The question considered here is the biaxial strain in the (001) plane at which HfTi2GeO8 (P2) attains a minimum direct gap of 3.08 eV, with a tolerance of 0.02 eV. Calculations with r2SCAN, carried out in GPAW, are used to answer it. Calculations are available only at -1.2, 0, +1.2 and +2.4 %.

Starting at -1.2 %, the calculation gives 3.32 eV. A value that is too high at the very edge of the range leaves only one direction open. Accordingly, 0 % is tried next, with a result of 3.20 eV. A linear estimate from the last two runs places the target at about +1.2 %. The run is made at +1.2 %, the nearest available setting, and gives 3.09 eV. With this result inside the tolerance, the search is complete after three runs.